What share of N replaced by As brings the heat capacity at 300 K of AlN (wurtzite) to 17.02 J/(K·mol of atoms)? We accept anything within 0.30 J/(K·mol of atoms) and find it with PET-OMAD-S calculations in UPET 0.3.1. Keep in mind that runs are possible only at 0, 16.7, 66.7, 83.3 and 100 %, and at no other setting.

Starting at 66.7 %, we get 20.43 J/(K·mol of atoms).
That is too high, and from one run we can't tell which way to go. So we try 83.3 % as well, which gives 21.39 J/(K·mol of atoms).
A straight line through the last two runs reaches the target at about 8 %. The nearest setting we can use is 0 %, and it gives 15.38 J/(K·mol of atoms).
A straight line through the two most recent points crosses the target at about 23 %. Running at the nearest setting, 16.7 %, gives 17.14 J/(K·mol of atoms).
This is close enough to 17.02 J/(K·mol of atoms), and we can stop after four runs.